# Matching the maximum atomic spin moment of Au (fcc) to a target by changing the share of Au replaced by Co

Calculations with PBEsol in GPAW with local orbitals are used to find at which share of Au replaced by Co the maximum atomic spin moment of Au (fcc) comes to 1.75 μB, within 0.01 μB. Structures were taken from an earlier relaxation with PBE. Only the settings 25, 50, 75 and 100 % can be used.

First run: 25 %, giving 1.84 μB. The first run used a setting at one end of the range. Its result was too high. Only settings on one side remain, so the next run uses 75 %. It gives 1.72 μB. Between 25 % and 75 % the result crosses the target. At 50 % it is 1.74 μB. The target is met within the tolerance, and the search is complete.